For In8WSe6S (P3m1), the goal is a density of 6.06 g/cm³ within 0.01 g/cm³, and the pressure that gives it is sought through r2SCAN+rVV10 calculations in the unnamed plane-wave code. Only the settings 0, 0.5, 1 and 1.5 GPa were available for the runs.

The search begins at 0 GPa, with a result of 5.97 g/cm³.

With the value too low, the choice of the next setting follows from the fact that pressure raises the density. It is 0.5 GPa, with a result of 6.06 g/cm³. With this value inside the tolerance, the search stops after two runs.